Among 9 crystals of space group P6_3, the aim is to find one whose maximum atomic spin moment equals 6.89 μB to within 0.10 μB. Candidates are calculated one after another with PBE+U in VASP 6.6.1.

For each candidate, the volume per atom is known from earlier calculations and is given below.

| candidate | volume per atom (Å³) |
|---|---|
| Mn4GeO7 | 12.1 |
| Gd3AgSnTe7 | 31.2 |
| MnFe3SiO7 | 11.3 |
| MnFe3SnO7 | 12.1 |
| KLiMnF4 | 18.2 |
| Mn3NiSiO7 | 11.1 |
| Li8NiO5F | 9.6 |
| MnFe3GeO7 | 11.6 |
| Gd3CuSiS7 | 20.8 |

For crystals of space group P6_3, earlier results indicate that the volume per atom and the maximum atomic spin moment mostly rise together: a larger volume per atom tends to accompany a larger maximum atomic spin moment. The choice of candidates follows this.

The calculation for Li8NiO5F, taken first, yields 2.05 μB.

The result lies below the target. The search therefore moves to Gd3CuSiS7, whose volume per atom is larger at 20.8 Å³, and obtains 6.86 μB.

This crystal fulfils the condition, which concludes the search.